Target: an ionisation energy of 5.03 eV within 0.20 eV, among 9 films with (11-20) faces. Each candidate was calculated individually with PBE using GPAW.

The band gap of each candidate, taken from earlier calculations, is listed below.

<table>
<tr><th>candidate</th><th>crystal structure</th><th>film</th><th>band gap (eV)</th></tr>
<tr><td>CdTe(11-20)</td><td>wurtzite</td><td>7.0 Å</td><td>1.75</td></tr>
<tr><td>SnPbTeSe(11-20)</td><td>R3m</td><td>4.5 Å</td><td>1.12</td></tr>
<tr><td>BaGeF6(11-20)</td><td>R-3m</td><td>3.7 Å</td><td>5.84</td></tr>
<tr><td>CsBiF6(11-20)</td><td>R-3</td><td>12.4 Å</td><td>2.96</td></tr>
<tr><td>InBP2(11-20)</td><td>R3m</td><td>3.7 Å</td><td>1.17</td></tr>
<tr><td>Li2MgGe2Sn(11-20)</td><td>R3m</td><td>4.5 Å</td><td>0.37</td></tr>
<tr><td>GaBAs2(11-20)</td><td>R3m</td><td>11.2 Å</td><td>0.33</td></tr>
<tr><td>YAlO3(11-20)</td><td>–</td><td>11 Å, O at the surface</td><td>3.96</td></tr>
<tr><td>LaAuO2(11-20)</td><td>R-3m</td><td>7.8 Å</td><td>2.49</td></tr>
</table>

The choice of candidates relied on earlier results for films with (11-20) faces, in which the ionisation energy is mostly higher where the band gap is larger. The calculation for CdTe(11-20), taken first, yields 5.49 eV. Since the value exceeds the target, InBP2(11-20) was taken next because of its smaller band gap of 1.17 eV. The result is 5.36 eV. This is above the target, so a crystal with a smaller band gap was chosen next: SnPbTeSe(11-20), whose band gap is 1.12 eV. It gives 4.68 eV. The search was stopped after three runs. According to the results so far and the rule used to select candidates, the sought crystal should have a band gap in the range 1.12 eV to 1.17 eV. No untried candidate lies in this range, and the closest value obtained was 5.36 eV, for InBP2(11-20).